## Matching a target refractive index within crystals that contain lithium

This search covers 11 crystals that contain lithium. The target refractive index is 1.990, within 0.020. Candidates are calculated one after the other with r2SCAN in the unnamed code.

Table: minimum direct gap for each candidate, from earlier calculations.

| candidate | structure | minimum direct gap (eV) |
|---|---|---|
| Li2MgZrO4 | I-4m2 | 3.869 |
| LiLaO2 | P6_3/mmc | 3.794 |
| Li4Zn4AsP3 | P-43m | 1.336 |
| Li2S | antifluorite | 4.958 |
| LiTaO3 | R-3 | 5.030 |
| Li2O | antifluorite | 6.203 |
| Li2BeSnS4 | I-4 | 3.036 |
| SrLi2SnS4 | I-42m | 2.980 |
| Li3VO4 | Pmn2_1 | 4.515 |
| Li2Se | antifluorite | 4.101 |
| LiNbO3 | R3c | 4.076 |

The choice uses a trend seen before in crystals that contain lithium. Crystals of this kind with a larger minimum direct gap mostly have a lower refractive index.

The first candidate, LiTaO3, gives 1.969.

The last result is too low, so the search moves to a smaller minimum direct gap. Li2S (4.958 eV) gives 1.905.

The result of Li2S contradicts the rule of thumb. It lies further from the target. The minimum direct gap is not the only factor. The search goes on. As the value falls short of the target, a crystal with a smaller minimum direct gap is chosen next. This is Li2Se, at 4.101 eV, and the result is 2.001.

This is the crystal we were looking for. No further candidate is needed.